Data on Ga2O3 (R-3c): transverse strain versus strain along [11-20] under uniaxial stress

Calculations with PBEsol in Quantum ESPRESSO 7.5 were used to determine at which strain along [11-20] under uniaxial stress the transverse strain of Ga2O3 (R-3c) comes to 0.48 %, within 0.08 %. Runs are available at -2.4, -1.2, +1.2 and +2.4 % and at no other settings, which means the setting in question can only be one of these.

The search begins at +1.2 %, where the result is -0.35 %.

It is known that a crystal that is stretched in one direction usually shrinks across it. With the current value too low, this pointed the search toward -1.2 %, and the run there gave 0.42 %. This satisfies the tolerance, and the search is complete.